The question for InAs (zinc blende) is this: at which strain along [111] under uniaxial stress does its density come to 5.53 g/cm³, within 0.01 g/cm³? Calculations with PBEsol in Quantum ESPRESSO will tell us. We should keep in mind that runs are possible only at -1, 0, +1 and +2 %.

At 0 %, the first calculation gives a value of 5.58 g/cm³.

We know that stretching a crystal usually lowers its density. With the current value too high, this points us toward +2 %, and the run there gives 5.53 g/cm³. The result therefore lies close enough to the target of 5.53 g/cm³, and we stop after two runs.